Search for the biaxial strain in the (001) plane that gives Al5GaAs2P4 (Cm) the wanted in-plane stress

At which biaxial strain in the (001) plane does the in-plane stress of Al5GaAs2P4 (Cm) reach -3.366 GPa, within 0.300 GPa? This was determined with LDA calculations in CP2K. At -2, -1, +1 and +2 %, and at no other setting, runs could be performed.

The first run, at -1 %, gives -1.558 GPa. Given that more stretching needs more tensile stress, and that the value so far is too high, the next setting is -2 %. It gives -3.208 GPa. The result meets the target of -3.366 GPa within the tolerance, which ends the search.